On the band gap of crystals that contain caesium and the choice of a crystal with a set value

The question is which of 9 crystals that contain caesium has a band gap of 1.8 eV, within 0.3 eV. The band gap is calculated with LDA in Quantum ESPRESSO, one candidate at a time. The candidates and their formation energy, as known from earlier calculations, are set out below.

| candidate | structure | formation energy (eV/atom) |
|---|---|---|
| CsGaCuAs2 | P-4m2 | −0.1880 |
| CsAg4Se3 | P4/mmm | −0.2976 |
| Cs2Al2Br3F3 | R3m | −2.2662 |
| CsCu4Se3 | P4/mmm | −0.3714 |
| CsKH2F4 | I422 | −2.4797 |
| CsBr2F | P4/mmm | −1.6912 |
| Cs2ZrF6 | P-3m1 | −3.6361 |
| Cs3KCl4 | Im-3m | −2.1397 |
| CsAu4Se3 | P4/mmm | −0.0825 |

Among crystals that contain caesium, a higher formation energy has in earlier results mostly gone with a smaller band gap, which served as a guide in choosing the next candidate.

The search begins with CsCu4Se3, which gives 0.0 eV. Too low a value calls for a lower formation energy, so CsBr2F, with −1.6912 eV/atom, follows and gives 1.6 eV. Its result meets the target of 1.8 eV within the tolerance, which identifies it as the crystal sought.